In this example we search 9 point defects in crystals that contain tin for a maximum gap near the Fermi level of 1.84 eV, allowing 0.09 eV, and we calculate the maximum gap near the Fermi level of one candidate at a time with PBEsol in VASP.

From earlier calculations we already know the distance to the site's neighbours of each candidate, as listed in the following table.

| candidate | crystal structure | defect | mean distance to neighbours (Å) |
|---|---|---|---|
| GeSnTeSe | R3m | 14.3% I | 3.179 |
| SnS2 | Fd-3m | As-doped, cell of 24 atoms | 2.716 |
| MgCdSn2O6 | R3 | 12.5% In | 2.183 |
| Si2Ge3SnN8 | R3m | Sb-doped, cell of 28 atoms | 2.107 |
| NaSnN | P6_3mc | Sb-doped, cell of 24 atoms | 2.147 |
| Si3SnO8 | C2 | Ge-doped, cell of 24 atoms | 1.737 |
| SnSiO4 | Cmmm | Ga-doped, cell of 24 atoms | 1.979 |
| CdSnO3 | C2/m | 25% Sb | 2.059 |
| WSnO5 | Pm | Ta-doped, cell of 28 atoms | 1.998 |

For point defects in crystals that contain tin, earlier results suggest that the distance to the site's neighbours and the maximum gap near the Fermi level tend to move in opposite directions: a larger distance to the site's neighbours mostly comes with a smaller maximum gap near the Fermi level. This helps us choose among the candidates.

Beginning with Sb-doped NaSnN, we find a maximum gap near the Fermi level of 0.85 eV. To raise the result, a candidate with a smaller distance to the site's neighbours is selected: Ga-doped SnSiO4 (1.979 Å), giving 2.48 eV. A straight line through the last two results puts the target at a distance to the site's neighbours of about 2.045 Å. Of the crystals left, CdSnO3 with 25% Sb comes nearest, with 2.059 Å, and it gives 0.51 eV. As the last result is too low, we pick Ta-doped WSnO5, whose distance to the site's neighbours of 1.998 Å is smaller, and find 1.79 eV. Since this is within the tolerance of the target, this crystal is the one we were looking for.